At what biaxial strain in its plane does the mean nearest-neighbour distance of VClO (single layer) reach 2.1003 Å, within 0.0030 Å? Calculations with PBEsol in GPAW 26.7.0 are used to answer this. The available settings are limited to 0, +1.2, +2.4 and +4.8 %.

At 0 %, the first run yields 2.0860 Å. The value so far is too low. Since stretching a crystal usually moves its atoms apart, the next setting is +2.4 %, which gives 2.1166 Å.

A straight line through the last two runs reaches the target at about +1.1 %. The nearest available setting is +1.2 %, which gives 2.1009 Å. The target value 2.1003 Å is reached within the tolerance, which ends the search.